I search for the biaxial strain in the (001) plane at which the volume per atom of MgAl2 (cubic Laves) comes to 19.03 Å³, accepting a deviation of 0.03 Å³. Each run is a PBE calculation in SIESTA. For the calculations, I am limited to -0.75, 0, +0.75 and +1.5 %.

Starting at +1.5 %, I get 19.25 Å³. 0 % is the next setting I try, because the value is too high and stretching a crystal usually gives it more volume. It yields 18.96 Å³. Between 0 % and +1.5 % the result passes the target, so my next run is at +0.75 %. It yields 19.09 Å³. The target of 19.03 Å³ lies between the results for 0 % and +0.75 %, which are neighbouring settings, but neither result is within the tolerance. The closest is +0.75 %, with 19.09 Å³. A straight line between the two results reaches the target at about +0.40 %.